We search 16 crystals that contain niobium for a maximum zone-centre phonon frequency without LO shift of 171 cm⁻¹, within 20 cm⁻¹, using PET-MAD-S 1.6 calculations in UPET, one candidate after another. Known in advance is the mean atomic mass of each candidate, as listed here:

```
candidate    structure  mean atomic mass (u)
Nb3Mo5            C2/m                 94.81
TaNb2C3           Immm                 67.13
HfNb2Mo3N6        P3m1                 61.35
NbCu2Pt         P4/mmm                103.77
HfNbSi            P3m1                 99.83
NbMo3N4           P2/m                 54.60
TaNb3Bi2As2         Cm                128.43
Ta7Nb            Im-3m                169.94
NbWPC             Pmma                 79.93
HfNbW2Mo2         Imm2                138.50
TaNbRu2         P4/mmm                119.00
NbMoC2          P4/mmm                 53.22
TaNbO4          Pmn2_1                 56.31
NbGaS4            R-3m                 48.48
Ti2NbN3           Immm                 38.44
Ti3NbSi2Ge2         Pm                 54.74
```

Earlier results for crystals that contain niobium show that those with a higher mean atomic mass mostly have a lower maximum zone-centre phonon frequency without LO shift, and this guides the choice.

1. As a first candidate, HfNb2Mo3N6 gives 552 cm⁻¹.
2. Too high. A higher mean atomic mass is needed, so HfNbW2Mo2 (138.50 u) is next, giving 319 cm⁻¹.
3. The result is too high, so the search moves to a higher mean atomic mass. For Ta7Nb, with 169.94 u, the value is 172 cm⁻¹.

This crystal matches the target of 171 cm⁻¹ within the tolerance, so it is the one we were looking for.